### Screening films with (11-20) faces by ionisation energy

Which of these 16 films with (11-20) faces has an ionisation energy of 5.25 eV, give or take 0.20 eV? We work through them one by one with PBE runs in GPAW 26.7.0. From earlier calculations we already know the band gap for every candidate. Here they are:

| candidate | crystal structure | film | band gap (eV) |
|---|---|---|---|
| AlGa2SbP2(11-20) | P3m1 | 6.1 Å | 0.314 |
| Ga2CS(11-20) | R3m | 5.3 Å | 0.492 |
| AlInBAs3(11-20) | P3m1 | 7.9 Å | 0.822 |
| GeSn(11-20) | R-3m | 6.6 Å, H-capped | 0.757 |
| K2Pb2SbP(11-20) | P3m1 | 4.4 Å | 0.805 |
| SiGe(11-20) | R3m | 9.9 Å, H-capped | 1.001 |
| SiGe3(11-20) | P3m1 | 12.0 Å, H-capped | 0.894 |
| CsBiF6(11-20) | R-3 | 4.1 Å | 3.275 |
| AlB2AsP2(11-20) | P3m1 | 3.5 Å | 1.523 |
| MgSiO3(11-20) | R-3 | 7.2 Å | 3.391 |
| Al2In2SbP3(11-20) | – | 8 Å, Sb at the surface | 1.349 |
| MgCdTe2(11-20) | R3m | 4.6 Å | 2.354 |
| Sr4HN2F(11-20) | – | 8 Å, H at the surface | 0.889 |
| ZnSnBi2(11-20) | R3m | 4.7 Å | 0.369 |
| GeTe(11-20) | – | 13 Å, Ge at the surface | 0.668 |
| Rb2PdC2(11-20) | P-3m1 | 5.5 Å | 0.833 |

Earlier results for films with (11-20) faces show that those with a larger band gap mostly have a higher ionisation energy, which helps pick the next candidate. Starting with Ga2CS(11-20): 4.91 eV. Too low, so we chose GeTe(11-20), with a larger band gap of 0.668 eV. It gives 4.76 eV. Not what the rule of thumb predicted: GeTe(11-20) is further off. Band gap isn't everything here. On to the next. Since the result falls short of the target, the next candidate is SiGe3(11-20), with a larger band gap of 0.894 eV. Its result is 4.45 eV. That went the wrong way for SiGe3(11-20). Band gap clearly isn't the whole story, but the search goes on. Since the result is below the target, we turn to a crystal with a larger band gap, namely Al2In2SbP3(11-20) (1.349 eV). It gives 5.15 eV. That matches 5.25 eV within the tolerance, so this is our crystal.